The question was at which biaxial strain in the (10-10) plane the density of InGaZnO4 (R3m) reached 6.292 g/cm³, within 0.004 g/cm³. We answered it with r2SCAN calculations in VASP. We could run the calculations at 0, +0.5, +1 and +1.5 % and at no other settings.

A first run at 0 % came out at 6.351 g/cm³. We had a value that was too high. The physics was clear: stretching a crystal usually lowers its density. So +1 % came next. Its result was 6.292 g/cm³. That met the tolerance. The search was over after two runs.